Which of 11 crystals of four elements comes to an effective hole mass of 2.181 mₑ, within 0.070 mₑ? Calculations with LDA in VASP, made one candidate at a time, answer this. The geometry of each crystal comes from a prior relaxation with PBE. The minimum direct gap of each candidate is known from earlier calculations and is listed in the following table.

```
candidate          minimum direct gap (eV)
ZrHfSi2O8 (Cmm2)                       2.7
CaHfAl2O6 (R32)                        3.7
KIn2AgS4 (I-4)                         0.8
CsCdI2Cl (Pmmm)                        1.5
TaSi2BiO8 (I-4m2)                      1.6
Sc2AlInN4 (I-4m2)                      1.5
TiSnPb2O6 (R3m)                        2.5
ScGaSi2O7 (C2)                         3.9
Sc2Ga3InN6 (P3m1)                      0.8
Li2TaAsO6 (R-3)                        3.0
Sc2InBN4 (I-4m2)                       0.6
```

Earlier results for crystals of four elements show that those with a larger minimum direct gap mostly have a larger effective hole mass, and I used this to guide the choice.

A first calculation for CsCdI2Cl gave 0.595 mₑ. As the result was below the target, the next candidate needed a larger minimum direct gap. ScGaSi2O7, with 3.9 eV, gave 2.166 mₑ. Its value matches the target of 2.181 mₑ within the tolerance, so this is the crystal I was looking for.